Selection of a crystal by mean nearest-neighbour distance from crystals that contain germanium

Among 10 crystals that contain germanium, a crystal with a mean nearest-neighbour distance of 2.338 Å, within 0.040 Å, was sought. Candidates were calculated one after another with MS2 in VASP.

Each candidate was listed with its mean atomic mass, which was known beforehand.

```
candidate,mean atomic mass (u)
Cs2PtGe2 (P-3m1),121
Ni2Pt2Si3Ge (Pm),83
PdIrGe (P-62m),124
CaGeSn2O6 (P4/mmm),45
Ge4SnPb4C (R3m),125
Ge4Sn (I-4m2),82
Li2MoGeO6 (R-3),28
ScGeSbTe4 (I-4m2),107
Ge5Pb3 (Pm),123
HfGeO4 (I4_1/amd),53
```

Earlier results for crystals that contain germanium had shown that those with a higher mean atomic mass mostly had a larger mean nearest-neighbour distance. This guided the choice of candidates. Calculation began with Ge5Pb3, whose mean nearest-neighbour distance came out at 2.599 Å. A result that high called for a lower mean atomic mass. The next candidate, Ni2Pt2Si3Ge, with a mean atomic mass of 83 u, gave 2.328 Å. This crystal met the tolerance, and the search stopped after two runs.